To find out which share of S replaced by P gives YS (rock salt) a density of 4.843 g/cm³, within 0.020 g/cm³, we carry out a series of LDA calculations in GPAW. Calculations are available only at the following settings: 0, 25, 50, 75 and 100 %.

The search opens with a run at 25 %, which gives 4.963 g/cm³. This is too high, and from one run alone we cannot tell which way to go. A second run at 0 % gives 5.077 g/cm³. Following a straight line through the previous two results leads to about 51 %, so the next run is at 50 %. It gives 4.852 g/cm³. Since this agrees with 4.843 g/cm³ within the tolerance, the search is complete after three runs.